Which of 11 crystals that contain indium has a reflectance at 589 nm of 14.5 %, to within 2.0 %? The reflectance at 589 nm is calculated for one candidate after another with r2SCAN in VASP 6.6.1. Earlier calculations already provide band gap for all candidates, summarised in this table.

```
candidate,band gap (eV)
TaInSn2O6 (Fm-3m),2.295
In8AgAu (C222),0.000
Al7InN8 (P-3m1),4.425
InCuSe2 (P-4m2),0.000
Ga4InAg3S8 (P4/m),0.507
GaInSbAs (Pmm2),0.000
Al7InAs8 (P-3m1),0.000
AlGa4In3N8 (Pm),1.146
ScInAg2S4 (P2/m),1.328
Li2GaInS4 (I-42m),2.561
In2Te3 (I4_1md),1.617
```

Guiding the choice is a rule from earlier results for crystals that contain indium: as band gap rises, reflectance at 589 nm mostly falls.

1. The first candidate is TaInSn2O6, with a reflectance at 589 nm of 23.2 %.
2. Since the result is above the target, Li2GaInS4 is chosen next for its larger band gap of 2.561 eV. Its result is 16.5 %.

That matches 14.5 % closely enough, so the search stops after two runs.